**A search among crystals that contain yttrium for a given elastic constant C33**

The search covers 10 crystals that contain yttrium, with a target elastic constant C33 of 439.20 GPa and a tolerance of 10.00 GPa. The elastic constant C33 of one candidate at a time is calculated with PET-MAD-S 1.6+D3(BJ) in UPET 0.3.1. Earlier calculations give the following values of volume per atom for the candidates.

```
candidate  structure  volume per atom (Å³)
LuYV2O8        I-4m2                12.928
YSc2Al2N5        R3m                10.567
Y4As2Se3       P-6m2                27.590
YSc2N3         P-3m1                12.233
YSc2AlN4         R3m                11.182
YInN2            R3m                16.864
NaYF4           R-3m                13.606
YScAlN3         P3m1                11.226
YScInN3         I4mm                12.817
YAlN2           R-3m                11.248
```

In earlier results for crystals that contain yttrium, the elastic constant C33 is mostly lower when the volume per atom is larger. This relation is used to select the next candidate. The first candidate is YScInN3, with a calculated elastic constant C33 of 290.44 GPa. This is below the target, so the next candidate has a smaller volume per atom: YSc2Al2N5, with a volume per atom of 10.567 Å³. It gives 485.58 GPa. Drawing a straight line through the two latest results gives a volume per atom of roughly 11.102 Å³. Among the candidates left, YSc2AlN4 (11.182 Å³) is closest and gives 433.49 GPa. The search ends here, since this crystal meets the target within the tolerance.